This section searches 14 crystals that contain phosphorus for a crystal with an elastic constant C33 of 80.7 GPa, to within 9.0 GPa. Each candidate in turn is calculated in UPET with PET-OMat-S.

As a starting point, the volume per atom of each candidate is taken from earlier calculations and shown in the table.

```
candidate	structure	volume per atom (Å³)
In2TlP3	I-4m2	27.134
CsHf2P2	I4/mmm	30.654
AlGaInP3	P6_3mc	22.659
Ga3BiSbP	P3m1	28.051
In4SbAs2P	P-42m	30.497
Fe2Ni2AsP	R-3m	12.522
BeCdSi2P4	I-4	19.174
Ba3NiP2O	P4/mmm	30.080
Ga7Sb4P3	R3m	25.977
CaFeCoP2	I-4m2	14.390
LiMgCo12P8	P-6m2	11.281
SrLiP	P-62m	22.535
GaBiAsP	P3m1	28.579
CaMnFeP2	I-4m2	14.713
```

In the search that follows, one guide is the trend seen earlier for crystals that contain phosphorus: where the volume per atom is larger, the elastic constant C33 is mostly lower.

The search starts with SrLiP. Its elastic constant C33 is 96.7 GPa. This is too high, so a crystal with a larger volume per atom comes next: AlGaInP3, with 22.659 Å³. It gives 150.7 GPa. Contrary to the rule of thumb, AlGaInP3 lies further from the target than the previous candidate. The volume per atom alone does not decide the outcome, and the search goes on. Since the value exceeds the target, the search moves to GaBiAsP, whose volume per atom of 28.579 Å³ is larger. Its result is 34.8 GPa. According to a straight line through the two most recent results, the target corresponds to a volume per atom of about 26.234 Å³. Of the crystals not yet calculated, Ga7Sb4P3, with 25.977 Å³, lies nearest, and it gives 113.1 GPa. Fitting a straight line to the last two results gives about 27.054 Å³ as the volume per atom for the target. With 27.134 Å³, In2TlP3 is the nearest candidate left, and it comes out at 75.7 GPa. Here the target of 80.7 GPa is met, and the crystal in question has been found after five runs.